There are 10 crystals that contain silicon to choose from. The target is an effective hole mass of 0.586 mₑ, with a tolerance of 0.090 mₑ. The candidates are calculated one after another with LDA in SIESTA 5.4.2. The atomic positions and cells were relaxed with r2SCAN beforehand.

The table below lists the band gap of each candidate. These values come from earlier calculations.

<table>
<tr><th>candidate</th><th>band gap (eV)</th></tr>
<tr><td>Si2BP (I-42d)</td><td>0.30</td></tr>
<tr><td>Si7Ge (Cm)</td><td>0.47</td></tr>
<tr><td>TiSiC2 (P6_3mc)</td><td>0.96</td></tr>
<tr><td>SrHfSi3O9 (P-6c2)</td><td>4.72</td></tr>
<tr><td>SrHf2Si6PbO18 (P312)</td><td>3.96</td></tr>
<tr><td>Zn2SiO4 (Pbam)</td><td>2.60</td></tr>
<tr><td>SiO2 (rutile)</td><td>5.50</td></tr>
<tr><td>Si5SnC6 (R3)</td><td>2.28</td></tr>
<tr><td>SiC (R3m)</td><td>1.94</td></tr>
<tr><td>TiSiO4 (I4_1md)</td><td>1.40</td></tr>
</table>

Among crystals that contain silicon, a larger band gap mostly goes with a larger effective hole mass. This is known from earlier results. It helps us choose the next candidate.

The first candidate is Si2BP. Its effective hole mass comes out as 0.295 mₑ.

The result falls short of the target. The next crystal needs a larger band gap. TiSiC2 fits this with 0.96 eV. Its result is 0.536 mₑ.

This crystal meets the target. No further candidates need to be checked.